Using PBEsol in VASP 6.6.1, we calculate the transverse speed of sound of 11 crystals that contain nitrogen one by one until one reaches 2.93 km/s within 0.09 km/s.

From earlier calculations, the volume per atom of each candidate is known:

| candidate | structure | volume per atom (Å³) |
|---|---|---|
| InNO3 | R3m | 16.16 |
| TiIn3N4 | Pm-3m | 11.95 |
| Co4N | Pm-3m | 9.88 |
| ScGaIn2N4 | R-3m | 11.45 |
| ScGa2In3N6 | C2/m | 11.33 |
| Sr3CaZn2N4 | Amm2 | 17.96 |
| Al3AsPN | P3m1 | 17.56 |
| As3N5 | Imm2 | 11.36 |
| ScN | rock salt | 11.18 |
| SnNF | half-Heusler | 11.91 |
| Y2Sc3N5 | R-3m | 12.41 |

The search draws on earlier results for crystals that contain nitrogen, in which the transverse speed of sound is mostly lower where the volume per atom is larger.

1. Our first calculation, on ScGa2In3N6, returns 3.73 km/s.
2. The result exceeds the target. We therefore pick Y2Sc3N5, whose volume per atom is larger at 12.41 Å³, and obtain 5.25 km/s.
3. With Y2Sc3N5, the value moves away from the target despite the rule of thumb. The volume per atom is thus not the only factor, and we go on. Since the value lies above the target, we choose a larger volume per atom and calculate Sr3CaZn2N4 (17.96 Å³), which gives 2.92 km/s.

That matches the target of 2.93 km/s, and the search stops after three runs.